## Finding a chosen band gap among crystals of three elements

Using the unnamed code with PBE, the band gap is calculated for one of 15 crystals of three elements after another, until one comes within 0.090 eV of 1.224 eV. The table below lists the formation energy of each candidate, taken from earlier calculations.

\begin{tabular}{lrr}
\hline
candidate & structure & formation energy (eV/atom) \\
\hline
CaMnF4 & I4/mcm & -3.102 \\
GaAl3As4 & P-43m & -0.454 \\
ZnSnO3 & Pnma & -1.452 \\
Hf3Sn3N8 & P-6 & -0.540 \\
Sr4Ti3O10 & I4/mmm & -3.106 \\
In3BN4 & Cmc2\_1 & 0.127 \\
TiCo2Hg & Heusler & -0.007 \\
CuPt2Mo2 & I4mm & -0.172 \\
TiVO4 & Pc & -2.661 \\
SiGeO4 & Cmmm & -2.061 \\
NiPtSi2 & Cc & -0.582 \\
FeHSe2 & P-1 & -0.038 \\
Mg3CdO4 & P3m1 & -2.182 \\
Sn3PbO8 & Cmmm & -1.399 \\
W2MoSi6 & C2/m & -0.392 \\
\hline
\end{tabular}

For crystals of three elements, earlier results point to a simple pattern: the formation energy and the band gap tend to move in opposite directions. A higher formation energy mostly means a smaller band gap, and the choice follows from that.

The search starts with Sn3PbO8, which gives 0.000 eV. To bring the value up, a crystal with a lower formation energy is needed. CaMnF4, with a formation energy of -3.102 eV/atom, gives 2.325 eV. A linear estimate from the last two results points to a formation energy of about -2.296 eV/atom. Mg3CdO4, at -2.182 eV/atom, is the nearest of those left, and its result is 1.254 eV. This is the crystal that was being looked for, so the search ends here.